Finding the biaxial strain in the (001) plane that gives VWC2 (Pmm2) a wanted density

The task in this entry is to find the biaxial strain in the (001) plane at which the density of VWC2 (Pmm2) comes to 11.58 g/cm³, with a tolerance of 0.03 g/cm³. I use r2SCAN in GPAW. Only the settings -4.5, -3, -1.5 and 0 % are open to calculation.

The first run, at 0 %, gives 10.89 g/cm³. Because stretching a crystal usually lowers its density, a value that is too low tells me which side to search. I choose −3 % and obtain 11.34 g/cm³.

From the last two runs, a straight line points to about −4.6 %. At −4.5 %, the nearest available setting, the result is 11.59 g/cm³. This result lies close enough to 11.58 g/cm³, and the search ends after three runs.